# A wanted formation energy among crystals of space group P4/mmm

I look for a formation energy of -2.3199 eV/atom, within 0.0900 eV/atom, among 12 crystals of space group P4/mmm. Each candidate is calculated separately with PBEsol in VASP. The mean atomic mass is known in advance for all candidates:

| candidate | mean atomic mass (u) |
|---|---|
| LaGa2InS6 | 59 |
| Ca2CrNiO6 | 29 |
| Ba2SnPbSe6 | 107 |
| CdSnSeO2 | 68 |
| NiPd | 83 |
| Cs2AgSbBr6 | 97 |
| ZrZn2Al | 62 |
| BaNaZr2O6 | 44 |
| La2Ti2TeO5 | 58 |
| KLaCd2O4 | 58 |
| Y2GaInN4 | 52 |
| Ca2TiPbO6 | 43 |

I rely on a trend seen in earlier results for crystals of space group P4/mmm: a higher mean atomic mass usually means a higher formation energy.

LaGa2InS6 comes first. It gives -0.6595 eV/atom.

That is above the target. Next is Ca2TiPbO6, with a lower mean atomic mass of 43 u. Result: -2.3311 eV/atom.

This crystal meets the target. Done after two runs.